# Target formation energy within crystals that contain indium

Target: a formation energy of -3.0347 eV/atom within 0.1000 eV/atom, among 12 crystals that contain indium. Each candidate is calculated in turn with MACE-MPA-0+D3(BJ) in MACE 0.3.16. Each candidate's mean nearest-neighbour distance is already known from earlier calculations:

| candidate | mean nearest-neighbour distance (Å) |
|---|---|
| LiInSe2 (P-4m2) | 2.5160 |
| InSeBr (Pnma) | 2.6969 |
| In4Te3S (Pm) | 2.7249 |
| LiInS2 (R-3m) | 2.6243 |
| La4Sc3InO12 (P-1) | 2.1570 |
| Y2ScInN4 (P2/m) | 2.3289 |
| Lu2GaInO6 (P-3m1) | 2.1383 |
| In3TlCdAs4Se (R3m) | 2.6407 |
| LaInO3 (Pnma) | 2.2139 |
| AlIn5P2N4 (Cm) | 2.1467 |
| MgSc4HfIn2O12 (C2) | 2.0066 |
| Al5InN6 (R32) | 1.9079 |

In earlier results for crystals that contain indium, mean nearest-neighbour distances and formation energies mostly rise together: a larger mean nearest-neighbour distance usually means a higher formation energy. This guides the choice. The first candidate, Lu2GaInO6, gives -2.6635 eV/atom. The value is above the target, so the next candidate has a smaller mean nearest-neighbour distance. This is MgSc4HfIn2O12 (2.0066 Å), which gives -2.9993 eV/atom. Close enough to -3.0347 eV/atom, so this is the crystal sought.